Using PBE in VASP, we search for the biaxial strain in the (001) plane at which the strain normal to the plane of Zr3Ti4NbSi8 (Pmm2) lies within 0.20 % of 0.95 %. In this exercise the calculations can be carried out only at the settings -1.6, -0.8, +0.8 and +1.6 %, so the answer must be chosen from among these values.

The first run, at −1.6 %, gives 2.58 %. So far the value is too high. Since a crystal that is stretched in a plane usually gets thinner across it, the next setting should lie on the side that corrects this, and we therefore try +0.8 %, which gives −1.03 %.

A straight line through the last two runs reaches the target at about −0.52 %. The nearest available setting is −0.8 %, and it gives 1.07 %. That is close enough to 0.95 % to meet the tolerance, and the search is therefore finished.